I searched 12 crystals of space group Imma for a shear modulus of 76 GPa, allowing 3 GPa either way, calculating one candidate at a time with SevenNet-l3i5 in SevenNet 0.13.0.

Earlier calculations give the mean nearest-neighbour distance for all candidates. I list them below.

| candidate | mean nearest-neighbour distance (Å) |
|---|---|
| CdAl2O4 | 1.9025 |
| MgZnGeO4 | 1.8921 |
| CoRh | 2.5769 |
| MgZnSnO4 | 2.0321 |
| ScFeCo | 2.5394 |
| Sn3PbSeS3 | 2.9480 |
| TiVC2 | 2.1120 |
| NaSnS2 | 2.7213 |
| BaYO3 | 2.3502 |
| VSbSe4 | 2.5667 |
| Y2ZrHfO7 | 2.1381 |
| MgGaInO4 | 2.0470 |

Earlier results show that, among crystals of space group Imma, a larger mean nearest-neighbour distance mostly goes with a lower shear modulus. This guided which candidate I tried next.

The search began with Sn3PbSeS3, which gave a shear modulus of 22 GPa.

To bring the value up, I turned to a crystal with a smaller mean nearest-neighbour distance. That was VSbSe4, at 2.5667 Å, which gave 11 GPa.

Here VSbSe4 went the wrong way, contrary to the rule of thumb. Clearly more than the mean nearest-neighbour distance matters, and I went on from there. To bring the value up, I turned to a crystal with a smaller mean nearest-neighbour distance. That was MgZnSnO4, at 2.0321 Å, which gave 52 GPa.

The result was below the target, so the next run was MgZnGeO4, with its smaller mean nearest-neighbour distance of 1.8921 Å. It gave 76 GPa.

The value is close enough to 76 GPa, so this crystal is the one I wanted, found after four runs.